At what biaxial strain in its plane does WTeSe (single layer) get a mean nearest-neighbour distance of 2.646 Å, within 0.002 Å? Calculations with r2SCAN in VASP answer that. As for the grid, it covers 0, +1.2, +2.4 and +4.8 % and nothing in between, since no other settings could be run.

The first run, at +2.4 %, gives 2.625 Å.

Here the physics helps: stretching a crystal usually moves its atoms apart. With the current value too low, the search moves to +4.8 %, giving 2.646 Å.

Close enough: the result is within tolerance, and two runs were needed in total.